# Sifting through crystals that contain zinc in pursuit of a given density

The task is to find, among 14 crystals that contain zinc, one with a density of 4.08 g/cm³, give or take 0.10 g/cm³. Candidates are calculated one by one with PET-OMAD-S in UPET.

For every candidate, the mean atomic mass is known in advance:

| candidate | mean atomic mass (u) |
|---|---|
| Zn5TeSe3S (Imm2) | 72.35 |
| Na6ZnS4 (P6_3mc) | 30.14 |
| KNaZn2F6 (Fm-3m) | 30.68 |
| Mg2Zn4Te3S3 (Cm) | 65.76 |
| MgZnGe2As4 (I-4) | 66.83 |
| Mg2ZnO3 (I4/mmm) | 27.00 |
| Zn6Te3Se2S (Pm) | 80.42 |
| ZnPbAsP (P3m1) | 94.62 |
| ZnBeTeSe (Pmm2) | 70.24 |
| Ta2ZnMo (Heusler) | 130.81 |
| ZnAl2 (I4/mcm) | 39.78 |
| MgZnSn2O6 (R3) | 42.31 |
| Zn2Cd2SeS3 (P3m1) | 66.34 |
| Mg2ZnHgTe3Se (Pm) | 97.04 |

Looking at earlier results for crystals that contain zinc, a higher mean atomic mass generally comes with a higher density. This trend, limited to crystals that contain zinc, shapes the search.

First up is Zn6Te3Se2S: its density comes out at 5.46 g/cm³. Too high, so we turn to a lower mean atomic mass, choosing Mg2Zn4Te3S3 (65.76 u), which gives 4.41 g/cm³. That is too high, so the next candidate should have a lower mean atomic mass: MgZnSn2O6, with 42.31 u. It gives 6.17 g/cm³. The result for MgZnSn2O6 moved away from the target, against the rule of thumb, so the mean atomic mass is not all that counts. The search goes on. Since the value is above the target, a crystal with a lower mean atomic mass comes next. Na6ZnS4, whose mean atomic mass is 30.14 u, yields 2.36 g/cm³. A straight line through the last two results puts the target at a mean atomic mass of about 35.63 u. The nearest of the remaining candidates is ZnAl2, at 39.78 u, and it gives 4.10 g/cm³. This crystal is the one the search set out to find.